In this exercise, the ionisation energy of 10 films with (11-20) faces that contain antimony is calculated candidate by candidate with LDA in GPAW, until one is found at 5.215 eV within 0.010 eV.

The table below lists the mean nearest-neighbour distance of the candidates, as obtained in earlier calculations.

\begin{tabular}{lrrr}
\hline
candidate & crystal structure & film & mean nearest-neighbour distance (Å) \\
\hline
AlIn2Sb3(11-20) & P3m1 & 4.5 Å & 2.6739 \\
In2SbAs(11-20) & R3m & 8.8 Å & 2.6409 \\
GaBSbAs(11-20) & R3m & 7.6 Å & 2.1698 \\
AlGaSbAs(11-20) & P3m1 & 8.3 Å & 2.4615 \\
AlInSbN(11-20) & R3m & 3.8 Å & 2.0547 \\
GaInSbAs(11-20) & R3m & 8.5 Å & 2.5409 \\
B2SbAs(11-20) & R3m & 7.0 Å & 2.0643 \\
GaInSb2(11-20) & P3m1 & 8.8 Å & 2.6479 \\
Al2InSb3(11-20) & P3m1 & 4.4 Å & 2.6228 \\
Al2SbAs(11-20) & R3m & 14.6 Å & 2.4824 \\
\hline
\end{tabular}

Since earlier results for films with (11-20) faces that contain antimony show that a larger mean nearest-neighbour distance mostly accompanies a lower ionisation energy, we let the mean nearest-neighbour distance guide the choice. For GaInSbAs(11-20), the first candidate, the ionisation energy is found to be 4.948 eV. Since the value is too low, the next candidate should have a smaller mean nearest-neighbour distance. We choose B2SbAs(11-20) (2.0643 Å), which gives 5.207 eV. The result matches the target of 5.215 eV within the tolerance, so this is the crystal we were looking for.